For WTeSe (single layer), the electron affinity should come to 3.440 eV, within 0.001 eV, and the task is to find the strain along the line at right angles to a shortest lattice vector under uniaxial stress that does this. Calculations are made with PBEsol in VASP. The calculations can be set up at -1, 0, +1 and +2 %, and at no other settings.

The run at 0 % comes out at 3.443 eV. The value is too high, but one point does not show the direction. I try −1 % next, which gives 3.440 eV. With this result inside the tolerance, the search is complete after two runs.